Locating a crystal with a given ionisation energy among films that contain silicon

Using GPAW with PBEsol, we calculate the ionisation energy of 13 films that contain silicon, one at a time, looking for a value of 6.7 eV within 0.2 eV.

Earlier calculations have already provided the mean nearest-neighbour distance for all the candidates, which are listed here.

```
candidate       crystal structure                    film  mean nearest-neighbour distance (Å)
SiGeO4(001)                    C2                  12.7 Å                                 1.66
SiS2(110)                   I-42d                  13.3 Å                                 2.10
WSiC2(11-20)               P6_3mc                   6.2 Å                                 1.89
NaSi2(001)                 P4_132                   6.4 Å                                 2.55
SnGeSiC(11-20)               P3m1                   3.7 Å                                 2.00
ZnSiN2(11-20)                 R3m                   6.1 Å                                 1.75
NaAlSi(100)                     –  8 Å, Al at the surface                                 2.69
Ge2SiN4(010)               P2_1/m                   4.5 Å                                 1.75
NbSi2BiO8(100)              I-4m2                   6.8 Å                                 1.73
SiN2(001)                    Pa-3                  11.1 Å                                 1.59
ZrSiC2(10-10)              P6_3mc                   5.7 Å                                 1.90
TiSiO4(010)                  Cmmm                  15.7 Å                                 1.82
Sc2Si2O7(110)                C2/m                  15.2 Å                                 1.72
```

In earlier results for films that contain silicon, crystals with a larger mean nearest-neighbour distance have usually had a lower ionisation energy. The search makes use of this trend.

First, Ge2SiN4(010) is calculated, giving an ionisation energy of 6.1 eV.

This is too low, so the next candidate should have a smaller mean nearest-neighbour distance: SiGeO4(001), with 1.66 Å. It gives 8.2 eV.

A straight line through the last two results puts the target at a mean nearest-neighbour distance of about 1.72 Å. Of the remaining candidates, Sc2Si2O7(110) comes nearest (1.72 Å), and it gives 7.2 eV.

To bring the value down, we pick a crystal with a larger mean nearest-neighbour distance: NbSi2BiO8(100), at 1.73 Å. This gives 6.6 eV.

That matches the target of 6.7 eV within the tolerance, and the search is complete after four runs.